Sought: the thickness of a film with (110) faces at which MgO (rock salt) has a band gap of 2.18 eV, within 0.01 eV. Calculations with PBEsol in GPAW. Only the settings 4.5, 8.9, 13.4 and 17.9 Å are available for runs.

At 17.9 Å: 2.21 eV. With the value from the extreme setting too high, the search moves inward to 13.4 Å, which gives 2.18 eV. The search is complete after two runs, as this result lies within tolerance.